The task here is to find the volume per atom that brings the pressure of GaAs (zinc blende) to -0.9 GPa, with a tolerance of 0.4 GPa. The answer comes from calculations with BHLYP using the unnamed code. Calculations are available only at the following settings: 21.686, 22.588, 23.041 and 23.493 Å³.

We start at 23.041 Å³ and obtain 0.7 GPa.

The value so far is too high. Since a smaller volume means a higher pressure, the next setting should lie on the side this indicates, so we try 23.493 Å³. It gives -0.8 GPa.

The search therefore ends after two runs, since the result is within the tolerance.